# Candidates from crystals of space group P4/mmm for a given transverse speed of sound

Target: a transverse speed of sound of 3.249 km/s, within 0.070 km/s, for one of 12 crystals of space group P4/mmm. Calculations are done one at a time with MACE-MPA-0 in MACE.

Listed below is the mean atomic mass of every candidate, known in advance.

<table>
<tr><th>candidate</th><th>mean atomic mass (u)</th></tr>
<tr><td>Ti2FeRu</td><td>63.2</td></tr>
<tr><td>HfTi2NbN4</td><td>52.9</td></tr>
<tr><td>ScAlBi2O6</td><td>58.6</td></tr>
<tr><td>InCuPt2</td><td>142.1</td></tr>
<tr><td>AlFeBi2O6</td><td>59.7</td></tr>
<tr><td>Ba2SrHf3O9</td><td>69.4</td></tr>
<tr><td>MgTiPd2</td><td>71.3</td></tr>
<tr><td>Ga2TeS</td><td>74.8</td></tr>
<tr><td>Co2NiRu</td><td>69.4</td></tr>
<tr><td>SrCa2PbO</td><td>78.2</td></tr>
<tr><td>AlRuBi2O6</td><td>64.2</td></tr>
<tr><td>Al4CoPt</td><td>60.3</td></tr>
</table>

Earlier results for crystals of space group P4/mmm show that those with a higher mean atomic mass mostly have a lower transverse speed of sound. This guides the choice.

The first calculation, for InCuPt2, gives 1.991 km/s.

The result is below target. Next comes Ga2TeS, whose mean atomic mass is lower at 74.8 u, and it gives 2.184 km/s.

To bring the value up, HfTi2NbN4 is chosen (mean atomic mass 52.9 u, lower). Result: 3.877 km/s.

Linear estimate: target at a mean atomic mass near 61.0 u. Of the remaining candidates, Al4CoPt at 60.3 u comes closest. Result: 3.124 km/s.

By a straight-line estimate the target lies at a mean atomic mass of about 59.1 u. Next is ScAlBi2O6 (58.6 u), the closest left: 3.309 km/s.

Close enough to 3.249 km/s, so this crystal is the answer. Stopped after five runs.